To find which of 10 crystals that contain oxygen reaches a density of 4.79 g/cm³ within 0.10 g/cm³, the candidates are calculated in turn with r2SCAN in VASP.

The following table gives the mean atomic mass of every candidate, which is known in advance.

\begin{tabular}{lr}
\hline
candidate & mean atomic mass (u) \\
\hline
La2YAlO6 (R-3) & 49.0 \\
Zr7P4O8 (P-1) & 46.9 \\
ScVPb2O6 (P4/mmm) & 60.6 \\
WO3 (Cmcm) & 58.0 \\
Zr2Hf3O10 (I4/mmm) & 58.5 \\
Si2GeSnO8 (Pm) & 31.3 \\
K3TaBi2O9 (P4/mmm) & 57.3 \\
BaTiO3 (Amm2) & 46.6 \\
BaSrTaSnO6 (P4/mmm) & 62.1 \\
CaNiO2 (P4/mmm) & 32.7 \\
\hline
\end{tabular}

In earlier results for crystals that contain oxygen, the density mostly rises with the mean atomic mass, so that a higher mean atomic mass goes with a higher density. The candidates are chosen accordingly. The first calculation is for BaSrTaSnO6. Its density comes out as 7.25 g/cm³. Because the value is too high, the search turns to BaTiO3, which has a lower mean atomic mass (46.6 u). The calculation gives 5.89 g/cm³. The last two results, joined by a straight line, meet the target at a mean atomic mass of about 34.1 u. Of the remaining crystals, CaNiO2 (32.7 u) is closest. It gives 4.78 g/cm³. The search is complete after three runs, because this crystal matches the target within the tolerance.